Using PBEsol in Quantum ESPRESSO 7.5, I searched for the biaxial strain in the (0001) plane at which the calculated volume per atom of HfNb4C3 (P6_3/mmc) equals 13.663 Å³ to within 0.050 Å³. Calculations can be carried out only at the following settings: -3, -1.5, 0, +1.5 and +3 %.

My first run used 0 % and gave a value of 13.392 Å³. The value obtained so far was too low. Since stretching a crystal usually gives it more volume, I chose +3 % as the next setting, which gave 13.940 Å³.

A linear estimate from the last two runs places the target near +1.5 %. I therefore ran at +1.5 %, the closest setting available, and obtained 13.664 Å³. This lies within the tolerance around the target of 13.663 Å³, so I ended the search after three runs.